Calculations with PET-OMAD-S, run in UPET, are used here to find the biaxial strain in the (10-10) plane that brings the in-plane stress of ZnSiN2 (R3m) to −8.249 GPa within 1.000 GPa. The search is confined to -3, -1.5, +1.5 and +3 %, as these are the only settings at which runs can be made.

At +1.5 %, the starting point, the result is 4.979 GPa.

It is well established that more stretching needs more tensile stress. Given that the current value is too high, −1.5 % is the natural next choice, and it yields −5.239 GPa.

Going by a straight line through the last two runs, the target should be near −2.4 %. The nearest setting, −3 %, produces −10.964 GPa.

No available setting hits the target. Between the neighbouring settings −3 % and −1.5 %, the results bracket −8.249 GPa without either being close enough. Of the pair, −3 % comes nearest, at −10.964 GPa. Drawing a straight line between the two results suggests the target would be met at about −2.3 %.